## Searching among crystals of space group F-43m for a given density

The task is to find, among 14 crystals of space group F-43m, a crystal whose density is 6.25 g/cm³ within 0.10 g/cm³. Each candidate is calculated in turn with MACE-MPA-0+D3(BJ), using MACE. The table lists the candidates together with their mean atomic masses, which are already known.

| candidate | mean atomic mass (u) |
|---|---|
| TiGeO4 | 30.75 |
| BaCaHfTiO6 | 49.98 |
| SrTaSbO6 | 54.04 |
| BaLiTiNbO6 | 38.10 |
| MgAl4CdO8 | 26.62 |
| ZnAl4CdO8 | 29.55 |
| SrMgHfTiO6 | 43.43 |
| CaTaVO6 | 40.88 |
| ZrMnIrGe | 102.75 |
| BaCaHfSnO6 | 57.06 |
| MgGa4CdO8 | 38.83 |
| NaHfTiBiO6 | 55.43 |
| LaTiAlPbO6 | 51.70 |
| Zn4SiSnO8 | 38.31 |

For crystals of space group F-43m, earlier results indicate that the density is mostly higher where the mean atomic mass is higher. We let this steer the search. Starting with BaLiTiNbO6, the calculation gives 4.98 g/cm³. Since the value is too low, we choose BaCaHfTiO6, with a higher mean atomic mass of 49.98 u, and obtain 6.32 g/cm³. This is the crystal that meets the target of 6.25 g/cm³, and we stop after two runs.